Using VASP with PBEsol, we determined which pressure brings the lattice parameter a of TiSO5 (Pnma) to 11.0741 Å, allowing a deviation of 0.0080 Å. Runs are available at 0, 1.5, 3, 4.5 and 6 GPa and at no other settings.

We began at 6 GPa, which yields 10.9539 Å. The value obtained so far is too low. Since pressure usually shortens the lattice parameters, the next run was made at 4.5 GPa, which gives 10.9970 Å. The last two values, joined by a straight line, point to about 1.8 GPa. Since 1.5 GPa is the closest available setting, it was used next and gives 11.0749 Å. With the target of 11.0741 Å now matched within the tolerance, the search ends after three runs.